Screening of crystals of three elements for a target maximum zone-centre phonon frequency without LO shift

Among 10 crystals of three elements, a crystal with a maximum zone-centre phonon frequency without LO shift of 172.2 cm⁻¹, within 20.0 cm⁻¹, was sought. The maximum zone-centre phonon frequency without LO shift was calculated for one candidate at a time with PBEsol in VASP.

The mean nearest-neighbour distance of each candidate, taken from earlier calculations, is listed below.

```
candidate	mean nearest-neighbour distance (Å)
Mg2SbCl (R3m)	2.63
In4CuAu (P4/mmm)	2.74
LiInC (half-Heusler)	2.32
NaBrO3 (P2_13)	1.83
TiGeO4 (P-42_1m)	1.91
Ga4As3P (P-43m)	2.40
AlGaRu2 (P4/mmm)	2.58
BeCd2Te3 (P3m1)	2.62
B4BiP3 (Amm2)	1.99
ScAuSe2 (P3m1)	2.59
```

For crystals of three elements, earlier results indicate that the maximum zone-centre phonon frequency without LO shift tends to be lower when the mean nearest-neighbour distance is larger. This was used to select the next candidate. The calculation for AlGaRu2, taken first, yields 326.9 cm⁻¹. To lower the result, a candidate with a larger mean nearest-neighbour distance was selected: In4CuAu, with 2.74 Å. It gives 165.7 cm⁻¹. With this result within the tolerance, the search is complete. It required two runs.